Matching the density of Fe4Co2NiPt (Cmmm) to a target by changing the strain along [001] under uniaxial stress

This section finds the strain along [001] under uniaxial stress that gives Fe4Co2NiPt (Cmmm) a density of 10.527 g/cm³. The tolerance is 0.009 g/cm³. SevenNet-l3i5 calculations in SevenNet are used. The available settings are -3, -1.5, 0 and +1.5 %. No other settings can be run.

We start at +1.5 %. The result is 10.341 g/cm³. The current result is too low. It is known that stretching a crystal usually lowers its density. This points to -1.5 %, which gives 10.454 g/cm³.

From a straight line through the last two points, the target lies at about -3.4 %. The run at -3 % gives 10.524 g/cm³. That is close enough to 10.527 g/cm³. No further runs are needed.